The task is to find a crystal with an ionisation energy of 7.3 eV, within 0.1 eV, among 14 films that contain aluminium. Each candidate is calculated separately with PBE+D4 in CP2K. The crystal structures had been relaxed beforehand with a different method, PBE.

The band gap of each candidate has been calculated before. The table that follows reports these results.

```
candidate	crystal structure	film	band gap (eV)
AlGa3SbAs3(11-20)	P3m1	6.2 Å	0.640
Al9As2PN6(100)	–	10 Å, P at the surface	1.296
Al5As3P2(11-20)	R3m	8.0 Å	1.274
AlHO2(110)	Pnma	6.9 Å	3.138
Al2InAs2P(100)	Imm2	4.1 Å	1.933
AlN(10-10)	wurtzite	8.1 Å	2.591
Al2CS(11-20)	R-3m	6.4 Å	0.473
AlIn2N3(100)	Cmc2_1	15.4 Å	0.796
AlGaO3(0001)	R-3	17.9 Å	3.538
Al4GaP5(11-20)	R3m	5.8 Å	0.444
AlGa4P5(100)	Imm2	5.8 Å	0.551
AlAs(110)	zinc blende	16.2 Å	1.038
Al2O3(10-11)	R-3c	7.9 Å	3.622
AlGa2As3(11-20)	P3m1	8.1 Å	1.140
```

For films that contain aluminium, previous results link the two properties. A larger band gap usually comes with a higher ionisation energy. This guides the choice. We begin with AlGaO3(0001), which gives 6.7 eV. This is too low, so a crystal with a larger band gap comes next. It is Al2O3(10-11), with a band gap of 3.622 eV, and it gives 7.3 eV. With this result the target is met within the tolerance. This crystal is the answer, and the search took two runs.